**Reaching a wanted Fermi velocity in Rh (fcc) by adjusting the strain along [110] under uniaxial stress**

Our aim is to find the strain along [110] under uniaxial stress at which Rh (fcc) has a Fermi velocity of 6.080 ×10⁵ m/s, within 0.020 ×10⁵ m/s. To this end we carry out a series of r2SCAN calculations in GPAW. We should keep in mind that runs are possible only at -1, 0, +1 and +2 %.

We begin at 0 %, where the calculation yields 6.182 ×10⁵ m/s. We are above the target and need a second point to see which way to go. At +2 % the calculation gives 6.033 ×10⁵ m/s. A linear estimate from the last two runs places the target near +1.4 %. The nearest setting we can use is +1 %, and there the calculation gives 6.119 ×10⁵ m/s. The neighbouring settings +1 % and +2 % give results on either side of the target of 6.080 ×10⁵ m/s, yet neither falls within the tolerance. The closer of the two is +1 %, with 6.119 ×10⁵ m/s, and a straight line between the two results would reach the target at about +1.5 %.